**A target mean nearest-neighbour distance among crystals of space group Cmmm that contain platinum**

The search covers 11 crystals of space group Cmmm that contain platinum. Target: a mean nearest-neighbour distance of 2.4424 Å, within 0.0200 Å. Each candidate is calculated in turn, with r2SCAN in VASP.

The table below gives the known mean atomic mass of each candidate.

```
candidate   mean atomic mass (u)
CsRbPt3S4                 103.54
Al3Pt5                    132.04
Pt6Si2Ge                  144.36
Al4CoPtRh2                 70.97
La4PtO8                    67.59
AuPt3                     195.55
ZnPt3O6                    74.66
CdPt3O6                    79.36
Fe2Ni9Pt                   69.58
HgPt3O6                    88.18
Al4CuAgPt2                 83.69
```

For crystals of space group Cmmm that contain platinum, mean atomic mass and mean nearest-neighbour distance tend to rise together. Earlier results show a higher mean atomic mass mostly paired with a larger mean nearest-neighbour distance. This steers the choice.

CsRbPt3S4 is calculated first. It gives 2.6503 Å. The result exceeds the target. So the search moves to a lower mean atomic mass, picking ZnPt3O6 (74.66 u). The result is 2.0165 Å. Linear estimate for the mean atomic mass: about 94.07 u. Nearest remaining candidate: HgPt3O6, at 88.18 u. Result: 2.0429 Å. The target of 2.4424 Å was not reached. The results point to a mean atomic mass between 88.18 u and 103.54 u for the wanted crystal. This follows from the rule that guided the search. No untried candidate has a mean atomic mass in that window. The best result was 2.6503 Å, for CsRbPt3S4.